# Finding the biaxial strain in the (0001) plane that gives ScFeBi2O6 (R3) the wanted mean nearest-neighbour distance

Goal: find the biaxial strain in the (0001) plane at which ScFeBi2O6 (R3) has a mean nearest-neighbour distance of 2.1090 Å, give or take 0.0009 Å. Method: SevenNet-l3i5 in SevenNet 0.13.0. The settings we could run are 0, +1, +2 and +3 %. Nothing in between was computed.

Run 1 at 0 % comes out at 2.0969 Å. The value so far is too low. Since stretching a crystal usually moves its atoms apart, the next run goes to +2 %, which gives 2.1091 Å. That is within the tolerance, so the search stops here.